## Finding the biaxial strain in the (001) plane that gives Fe3Co (P4/mmm) a chosen strain normal to the plane

At which biaxial strain in the (001) plane does the strain normal to the plane of Fe3Co (P4/mmm) reach −0.99 %, within 0.20 %? This section answers the question with EAM calculations in LAMMPS. Calculations are available at -1.5, -0.75, +0.75 and +1.5 % and at no other settings.

The first run, at +1.5 %, gives −2.03 %. To correct a value that is too low, we use the fact that a crystal that is stretched in a plane usually gets thinner across it. This leads to −0.75 %, and the run gives 1.04 %. A straight line through the last two runs reaches the target at about +0.74 %. The nearest available setting is +0.75 %, which gives −1.00 %. This is within the tolerance, so the search ends after three runs.